Among 12 bismuth-doped crystals, I searched for a substitution energy of 1.84 eV within 0.10 eV, running r2SCAN+rVV10 in the unnamed plane-wave code for one candidate at a time. Known changes in volume per atom from earlier calculations, per candidate:

| candidate | crystal structure | defect | change in volume (%) |
|---|---|---|---|
| GeSe | Pnma | Bi-doped, cell of 32 atoms | 0.8 |
| Mo2TeSeS2 | P3m1 | Bi-doped, cell of 36 atoms | 1.1 |
| NaSnP | P6_3mc | Bi-doped, cell of 24 atoms | 1.5 |
| Sb2TeSe2 | R3m | Bi-doped, cell of 35 atoms | 0.6 |
| ZnGa2O4 | spinel | Bi-doped, cell of 28 atoms | 6.7 |
| TaAs | I4_1md | Bi-doped, cell of 36 atoms | 1.7 |
| MgPbTeSe | R3m | Bi-doped, cell of 28 atoms | 0.0 |
| Ge4TeSeS2 | Pm | Bi-doped, cell of 32 atoms | 0.3 |
| Ta2O5 | C2/c | Bi-doped, cell of 28 atoms | 1.4 |
| Ag3SeNO3 | R3c | Bi-doped, cell of 32 atoms | 1.4 |
| Mo3Te4 | R-3 | Bi-doped, cell of 28 atoms | 3.2 |
| Sn4Pb2Se3S3 | Pm | Bi-doped, cell of 24 atoms | 0.8 |

For bismuth-doped crystals, previous results show a trend: larger change in volume per atom, mostly higher substitution energy. The choice of candidates follows it.

Bi-doped Ta2O5 first: 8.22 eV.

Above target, so the next candidate has a smaller change in volume per atom: Bi-doped MgPbTeSe at 0.0 %. It gives 1.54 eV.

From a straight-line estimate the target should lie at a change in volume per atom of about 0.1 %. Next is Bi-doped Ge4TeSeS2 (0.3 %), giving 1.09 eV.

The result for Bi-doped Ge4TeSeS2 moved away from the target, against the rule of thumb, so change in volume per atom is not the only factor. Since the value is too low, a larger change in volume per atom is needed. Bi-doped GeSe, with 0.8 %, gives 1.85 eV.

That is close enough to 1.84 eV to be within the tolerance, so this crystal is the one sought.